# Exercise: the pressure that gives BaNa4N2 (I4_1/amd) a chosen lattice parameter c

Exercise: at which pressure does the lattice parameter c of BaNa4N2 (I4_1/amd) reach 29.2891 Å, within 0.0900 Å? Calculations with PBE in Quantum ESPRESSO 7.5 answer this. We may compute the crystal at 0, 2, 4 and 6 GPa and at no other setting.

We begin at 4 GPa and obtain 28.7162 Å.

Because pressure usually shortens the lattice parameters, a result that is too low calls for 2 GPa next. It gives 29.2690 Å.

This matches 29.2891 Å within the tolerance, which ends the search.